Finding a suitable formation energy among crystals of space group P4/mmm

This page records a search among 16 crystals of space group P4/mmm for a formation energy of −0.7043 eV/atom (tolerance 0.0900 eV/atom). Each candidate was calculated individually with PBEsol as implemented in the unnamed plane-wave code.

Values of the mean nearest-neighbour distance from earlier calculations are available for all candidates and are shown in the table.

| candidate | mean nearest-neighbour distance (Å) |
|---|---|
| NiCu3 | 2.48 |
| Li5TiAs2N | 2.19 |
| Ti2AlCu | 2.70 |
| ZrHf2NbN4 | 2.22 |
| MgFeO2 | 1.97 |
| Al2CuRu | 2.56 |
| In2CoNi | 2.67 |
| La2GaFeO6 | 2.06 |
| Fe2NiRu | 2.44 |
| HfNbPb2O6 | 2.20 |
| Ta2PtW | 2.78 |
| K3Ta2NbSe9 | 2.73 |
| Cs2AuPCl6 | 2.65 |
| Ti2SnPbO6 | 2.11 |
| In4NiCu | 2.66 |
| Sc2AlN3 | 2.12 |

Within crystals of space group P4/mmm, the mean nearest-neighbour distance and the formation energy have mostly risen together in earlier results, those with a larger mean nearest-neighbour distance having a higher formation energy. The next candidate is chosen accordingly.

1. The value obtained for Fe2NiRu, the starting candidate, is 0.1564 eV/atom.
2. The value lies above the target. Li5TiAs2N, whose mean nearest-neighbour distance is smaller at 2.19 Å, is therefore calculated next and gives −0.7475 eV/atom.

The result falls within the tolerance, so this crystal is the one that was looked for, and the search ends after two runs.